Finding the right thickness of a film with (0001) faces for a chosen band gap in Ga2O3 (R-3c)

At which thickness of a film with (0001) faces does the band gap of Ga2O3 (R-3c) reach 2.81 eV, within 0.01 eV? Calculations with PBEsol in Quantum ESPRESSO can answer this. Runs were possible at a fixed set of settings only. These were 6.7, 9, 11.2 and 13.4 Å.

The search begins at 9 Å, with a result of 2.90 eV.

The result is above the target. We need a second point to learn the direction. At 11.2 Å, we get 2.83 eV.

We keep going the same way, to 13.4 Å. That gives 2.81 eV.

The target is reached, and the search ends after three runs.

Here are all the runs from this search, in the order they were carried out.

```
thickness (Å),band gap (eV)
9,2.90
11.2,2.83
13.4,2.81
```